Calculations with PBE in CP2K were used to find the shear strain between [001] and [110] that brings the band gap of MgS (rock salt) to 2.64 eV within 0.01 eV. The computed settings are restricted to 0, +1.8, +3.6 and +5.4 %.

At 0 %, the first calculation yields 2.73 eV. A value that is too high at the very end of the range leaves only the settings on one side to be tried, and the search accordingly moved to +1.8 %, where the result was 2.64 eV. This meets the target within the tolerance, so the search terminates.